## Finding the biaxial strain in the (001) plane that gives Ga2AsP (Cm) the density we want

Our goal here is a density of 4.687 g/cm³ for Ga2AsP (Cm), within 0.010 g/cm³. We vary the biaxial strain in the (001) plane and calculate each setting with PET-OMAD-S in UPET 0.3.1. We can only run calculations at 0, +1.5, +3 and +4.5 %, so those are the settings we have to work with.

Our first try is at 0 %, and it comes out at 4.771 g/cm³.

Right now we are too high. Here the physics helps: stretching a crystal usually lowers its density. That points us to +1.5 %, which gives 4.685 g/cm³.

We are within the tolerance now, so we can stop. In total it takes two runs.